# Crystals that contain hafnium screened for a given minimum direct gap

The question was which of 13 crystals that contain hafnium would give a minimum direct gap of 1.86 eV, with a tolerance of 0.10 eV. Candidates were calculated one after the other with PBEsol in VASP.

Before the search began, we collected the formation energy of each candidate from earlier calculations, as shown in the table.

| candidate | formation energy (eV/atom) |
|---|---|
| MgHfAl2O6 (P4/mmm) | -2.78 |
| CaHfO3 (cubic perovskite) | -3.35 |
| HfGeO3 (cubic perovskite) | -2.25 |
| Sr2HfSiO6 (Fm-3m) | -3.27 |
| HfSi2SnO8 (Immm) | -2.61 |
| HfSn2O6 (P-3m1) | -2.24 |
| HfSn3O8 (R-3m) | -2.07 |
| HfAg4Se2S2 (P-42_1m) | -0.47 |
| HfCdO3 (R3c) | -2.61 |
| HfO2 (P3_221) | -3.28 |
| Hf3SiO8 (P2/m) | -3.33 |
| BaHfN2 (P4/nmm) | -1.51 |
| ZrHf2SnO8 (Pm) | -3.12 |

Among crystals that contain hafnium, earlier results indicated that the minimum direct gap was mostly smaller where the formation energy was higher. The search was guided by this. We started with Hf3SiO8, which gave 2.91 eV. With the result too high, we chose HfCdO3, whose formation energy of -2.61 eV/atom was higher. Its calculation gave 2.42 eV. A straight line through the last two results put the target at a formation energy of about -1.79 eV/atom. Of the candidates left, HfSn3O8 came nearest, at -2.07 eV/atom, and it gave 1.94 eV. This crystal met the requirement, and no further candidates were checked.